Screening crystals of space group Pmm2 for a given minimum direct gap

We search 10 crystals of space group Pmm2 for a minimum direct gap of 4.1 eV, within 0.1 eV. Each candidate is calculated in turn with SCAN in VASP 6.6.1.

Earlier calculations provide the formation energy for each candidate, as listed in the table.

```
candidate,formation energy (eV/atom)
ZrPbBi2O6,-1.79
KNaNb2O6,-2.69
ZrTiPb2O6,-2.65
TiPbBi2O6,-1.75
KLaZr2O6,-3.58
HfPbBi2O6,-1.82
KLuZr2O6,-3.45
KScZr2O6,-3.38
BaHf2PbO6,-3.31
SnPbBi2O6,-1.23
```

Among crystals of space group Pmm2, earlier results link a higher formation energy to a smaller minimum direct gap in most cases. This guides the search.

We start with ZrTiPb2O6. The calculated minimum direct gap is 2.8 eV. Too low. The next candidate should have a lower formation energy. KLaZr2O6, at -3.58 eV/atom, gives 4.0 eV. The crystal matches the target within the tolerance. The search ends.